Reaching a wanted maximum zone-centre phonon frequency without LO shift in AlCuO2 (P6_3/mmc) by adjusting the biaxial strain in the (0001) plane

We now ask at which biaxial strain in the (0001) plane the maximum zone-centre phonon frequency without LO shift of AlCuO2 (P6_3/mmc) reaches 995.7 cm⁻¹, to within 2.0 cm⁻¹, and we answer this with calculations using rigid-ion Morse in LAMMPS. We should keep in mind that runs are possible only at -3.6, -2.4, -1.2 and 0 %.

The first run, at -2.4 %, gives 1002.4 cm⁻¹. That lies above the target. With only one run we do not yet know which way to move, so we add a run at -1.2 %, which yields 990.5 cm⁻¹. The search ends without a setting that hits the target. The results for the neighbouring settings -2.4 % and -1.2 % bracket 995.7 cm⁻¹, but neither lies within the tolerance. Interpolating linearly between them, the target would be reached at about -1.7 %, while the closest actual result is that of -1.2 %, 990.5 cm⁻¹.